# Which strain along [111] under uniaxial stress gives AcH2 (fluorite) the wanted mean nearest-neighbour distance

At which strain along [111] under uniaxial stress does the mean nearest-neighbour distance of AcH2 (fluorite) reach 2.5331 Å, within 0.0020 Å? We answer this with r2SCAN calculations in the unnamed code. The available runs cover -2.25, -1.5, -0.75 and 0 % and no other settings.

A first run at 0 % returns 2.5631 Å. The value so far is too high. Since stretching a crystal usually moves its atoms apart, the search moves to −0.75 %, which gives 2.5526 Å. A linear estimate from the last two runs puts the target near −2.14 %. We run at −2.25 %, the closest available setting, and obtain 2.5328 Å. That is within the tolerance, which ends the search after three runs.